For BeAl (WC type), the pressure is sought at which the change in volume per atom comes to -11.7 % within 0.4 %. The runs use LAK in VASP 6.6.1. Calculations are available only at the following settings: 4, 8, 12 and 16 GPa.

Starting at 8 GPa, the value comes out as -6.7 %.

The result lies above the target, and one run cannot show which way to move. The run at 12 GPa gives -9.3 %.

By a linear estimate, the target lies at about 15.7 GPa. The next run uses the nearest available setting, 16 GPa, and gives -11.7 %.

With this value inside the tolerance, the search is complete after three runs.